Here the goal is an effective hole mass of 1.59 mₑ, to within 0.10 mₑ, and the candidates are 10 crystals that contain sulfur. Using r2SCAN+D3(BJ) in the unnamed code, we calculate them one at a time. Earlier calculations already give the band gap of each candidate, as listed below.

```
candidate             band gap (eV)
ZrHf2Se2S4 (Cm)               1.021
ZrHf3Se3S5 (Cm)               0.877
BiSb2AsS6 (Cm)                1.025
In8Se5S3 (P3m1)               0.961
H8C16S3 (P2_12_12_1)          2.957
H4CSN2 (P2_1/c)               4.686
Zn3Hg3TeSe3S2 (P31m)          0.433
Bi3SbSe4S2 (Pm)               0.510
In4Te2SeS (P3m1)              0.460
SiGeS4 (Pbcm)                 2.461
```

Among crystals that contain sulfur, a larger band gap has mostly gone together with a larger effective hole mass in earlier results. That helps decide which candidate to try.

First up is In8Se5S3, and its effective hole mass is 0.27 mₑ. The value lies below the target. A crystal with a larger band gap should help, so SiGeS4 (2.461 eV) is next, giving 1.65 mₑ. This crystal fits the target of 1.59 mₑ, and the search ends here.